The bulk modulus of crystals of space group R-3m: a search for a given value

Among 11 crystals of space group R-3m, a crystal with a bulk modulus of 60.63 GPa, within 9.00 GPa, was sought. Candidates were calculated one after another with PBEsol in GPAW. Earlier calculations had provided the mean nearest-neighbour distance for every candidate. These values are given in the following table.

| candidate | mean nearest-neighbour distance (Å) |
|---|---|
| K4CdBi2 | 3.23 |
| ZrVN2 | 2.14 |
| CsYSe2 | 3.03 |
| CsScSe2 | 2.92 |
| YZn | 2.99 |
| KLuF4 | 2.26 |
| ScTi2B6 | 1.97 |
| KCu6AgO4 | 1.91 |
| CsLaTe2 | 3.36 |
| CsLaSe2 | 3.16 |
| ZrHfO4 | 2.18 |

Earlier results for crystals of space group R-3m showed that those with a larger mean nearest-neighbour distance mostly had a lower bulk modulus, and this guided the choice of candidates.

1. The calculation for ZrVN2, the first candidate, gave 289.00 GPa.
2. To bring the value down, the search moved to a larger mean nearest-neighbour distance: K4CdBi2, with 3.23 Å, gave 11.99 GPa.
3. A straight line through the last two results gave about 3.04 Å for the mean nearest-neighbour distance at the target. The candidate left closest to this was CsYSe2, at 3.03 Å, and it gave 38.94 GPa.
4. A straight line through the last two results placed the target at a mean nearest-neighbour distance of about 2.87 Å. Of the remaining candidates, CsScSe2 came nearest, with 2.92 Å, and gave 42.63 GPa.
5. From the last two results, a straight line suggested a mean nearest-neighbour distance of about 2.38 Å. Among those left, KLuF4 was nearest at 2.26 Å, and its result was 57.78 GPa.

This crystal therefore matched the target of 60.63 GPa, and the search was complete after five runs.